Finding a target maximum zone-centre phonon frequency without LO shift among crystals of space group I-4m2

The task is to find a crystal with a maximum zone-centre phonon frequency without LO shift of 777.74 cm⁻¹, within 20.00 cm⁻¹. There are 10 crystals of space group I-4m2 to choose from. We calculate them one by one with PET-OMat-S in UPET.

Earlier calculations give the bulk modulus of each candidate. The table below lists them.

| candidate | bulk modulus (GPa) |
|---|---|
| LaCoAuGe2 | 98 |
| CaCoNiSn2 | 66 |
| CrMoC | 205 |
| Ti2W2CN | 203 |
| Al5Sb3As2 | 55 |
| Ga2InSb3 | 40 |
| Nb4CN2 | 249 |
| Al3PN2 | 140 |
| MgZn2Hg2Te5 | 36 |
| TiAlAgRu | 155 |

The bulk modulus helps us here. In earlier results for crystals of space group I-4m2, crystals with a higher bulk modulus mostly also had a higher maximum zone-centre phonon frequency without LO shift.

We begin with MgZn2Hg2Te5 and obtain 267.23 cm⁻¹. The value is below the target. Next comes Ti2W2CN, whose bulk modulus is higher at 203 GPa. The result is 770.72 cm⁻¹. This is the crystal we want. It took two runs to find it.